Screening crystals of space group P4/mmm by band gap

Which crystal, of 11 crystals of space group P4/mmm, reaches a band gap of 3.67 eV, within 0.10 eV? Candidates are calculated singly with r2SCAN+rVV10 in the unnamed code. Each candidate's mean nearest-neighbour distance is already known from earlier calculations, as listed below.

```
candidate  mean nearest-neighbour distance (Å)
TlBi                                     3.394
SrHfAl2O6                                1.970
TaNbC2                                   2.230
ZnNiCu2                                  2.497
Ba2HfMnO6                                2.134
MgHfAl2O6                                1.944
FeNiPt2                                  2.641
Ba2TaInO6                                2.176
CsLiCdF4                                 2.329
TiTaC2                                   2.192
CaHfAl2O6                                1.958
```

Among crystals of space group P4/mmm, a larger mean nearest-neighbour distance has mostly gone with a smaller band gap in earlier results. The choice follows this trend.

1. The search starts with TlBi, which gives 0.00 eV.
2. The last result is too low. A smaller mean nearest-neighbour distance points to CsLiCdF4 (2.329 Å), which gives 3.66 eV.

A match. Search finished after two runs.